**Finding the biaxial strain in the (001) plane that gives LuScSi2O7 (C2) the wanted volume per atom**

The question was at which biaxial strain in the (001) plane the volume per atom of LuScSi2O7 (C2) reached 11.604 Å³, within 0.040 Å³. I answered it with calculations using PBEsol in VASP 6.6.1. Runs were possible at -3, -1.5, 0, +1.5 and +3 % and at no other settings.

The first run, at 0 %, gave 11.876 Å³. The result so far was too high, and stretching a crystal usually gives it more volume. That pointed to -1.5 % as the next setting, which gave 11.704 Å³. From a linear estimate based on the last two runs, the target lay at about -2.4 %. I used -3 %, the nearest setting available, and got 11.528 Å³. Neither -3 % nor -1.5 % gave a result within the tolerance, although these two neighbouring settings straddled 11.604 Å³. Interpolating linearly between them gave about -2.4 %. Of the two, -3 % came closest with 11.528 Å³.